# Search for a given band gap in crystals of space group P1

Question: which of 10 crystals of space group P1 has a band gap of 2.00 eV, within 0.09 eV? The band gap is calculated with r2SCAN+D3(BJ) in VASP, one candidate at a time.

From earlier calculations, the candidates have the following mean nearest-neighbour distances:

```
candidate,mean nearest-neighbour distance (Å)
ZrHfS4,2.54
TiBrCl3,2.29
In4Se3S,2.62
TaNbS4,2.45
Se5S,2.30
P8Se11O,2.19
GeSnSe2S2,2.31
TeH2O3,1.24
HfW2MoSe8,2.54
Bi3Sb3Te3Se4S2,2.80
```

Among crystals of space group P1, those whose mean nearest-neighbour distance is larger have mostly shown a smaller band gap in earlier results. The search uses this as a guide.

1. Starting with In4Se3S, the calculated band gap is 1.41 eV.
2. To go up, the next choice is TaNbS4, whose mean nearest-neighbour distance of 2.45 Å is smaller. It gives 0.00 eV.
3. Moving away from the target, TaNbS4 shows that mean nearest-neighbour distance is not the only factor. The search goes on. To go up, the next choice is P8Se11O, whose mean nearest-neighbour distance of 2.19 Å is smaller. It gives 2.04 eV.

With this result the search has found its crystal, after three runs.